From a set of 14 crystals that contain nitrogen, a crystal with a band gap of 1.076 eV, allowing a deviation of 0.100 eV, is to be found. Each candidate is calculated individually in Quantum ESPRESSO 7.5 at the PBE level. The geometries are those obtained from an earlier relaxation with PBEsol.

Before the search, the mean atomic mass of each candidate is already available, as shown in the following table.

| candidate | structure | mean atomic mass (u) |
|---|---|---|
| Y7GaN8 | P-6m2 | 50.3 |
| Sc3Al2InN6 | C2/m | 32.3 |
| GaIn2N3 | Pm | 56.9 |
| ZrCrN2 | P-6m2 | 42.8 |
| Al2GaBN4 | P3m1 | 23.8 |
| GaInN2 | Cm | 53.1 |
| VN | NiAs type | 32.5 |
| Sc3AlN4 | P-6m2 | 27.2 |
| Hf2NbW2N5 | Cm | 88.8 |
| ScAl2Ga2N5 | R3m | 30.8 |
| ScAl2InN4 | R-3m | 33.7 |
| Al2GaN3 | Cm | 27.6 |
| ScGaIn4N6 | C2/m | 54.8 |
| WMoN2 | Pmm2 | 77.0 |

For crystals that contain nitrogen, it is known from earlier results that a higher mean atomic mass is mostly accompanied by a smaller band gap. This trend is used to select the next candidate. As the first candidate, ZrCrN2 is calculated, and its band gap comes out as 0.000 eV. This result is below the target, so a crystal with a lower mean atomic mass is taken next: Sc3AlN4, whose mean atomic mass is 27.2 u. It gives 1.001 eV. With this result inside the tolerance, the crystal is identified as the one sought, after two runs.